Here we have 15 crystals of space group C2. We want one whose band gap is 0.93 eV, give or take 0.20 eV. The runs use LDA in Quantum ESPRESSO, one candidate at a time. The structures used here come from an earlier relaxation with r2SCAN.

The mean atomic mass is already known for every candidate. The table lists it.

| candidate | mean atomic mass (u) |
|---|---|
| Ti2TaAl2W3 | 110.27 |
| ZnAlInTe2S2 | 75.21 |
| Hg2Ge2Sb3P | 117.84 |
| TiTaSi2Ge2 | 71.71 |
| TiHg4GeSe8 | 111.04 |
| TaNb2Al2W3 | 121.53 |
| ZrTiSi3Ge | 49.33 |
| Si3Ge5Sn2C10 | 40.25 |
| Mg2Ag4GeSnSe8 | 81.45 |
| GeC3O8 | 19.72 |
| CaMgHN | 19.85 |
| LaYTa2O8 | 59.81 |
| TaAl2W3Mo2 | 122.29 |
| Si2GeO6 | 24.98 |
| TiNbSi2Ge2 | 57.03 |

We choose the next candidate with a rule from earlier results. For crystals of space group C2, the band gap is mostly smaller when the mean atomic mass is higher.

1. We begin with Si2GeO6 and obtain 4.70 eV.
2. The value is above the target. Next comes Ti2TaAl2W3, whose mean atomic mass is higher at 110.27 u. The result is 0.00 eV.
3. The straight line through the last two results reaches the target at a mean atomic mass of about 93.39 u, and Mg2Ag4GeSnSe8 (81.45 u) is closest among those left. It gives 0.25 eV.
4. Too low. We need a lower mean atomic mass, so we take LaYTa2O8 (59.81 u). It gives 3.97 eV.
5. Linear estimate puts the mean atomic mass at about 77.49 u, so ZnAlInTe2S2 (75.21 u) is next. It gives 0.82 eV.

It is within the tolerance, so the search ends with this crystal.